Task: find the share of Ge replaced by Pb at which the mean nearest-neighbour distance of GeSiC2 (P3m1) reaches 1.925 Å, within 0.003 Å. Calculations with PBE in GPAW 26.7.0 answer this. Only the following settings are available for runs: 0, 33.3, 66.7 and 100 %.

At 33.3 %, the result is 1.948 Å. The result exceeds the target. A second run at 0 %, to find the direction, gives 1.924 Å. The target is met within the tolerance, which ends the search.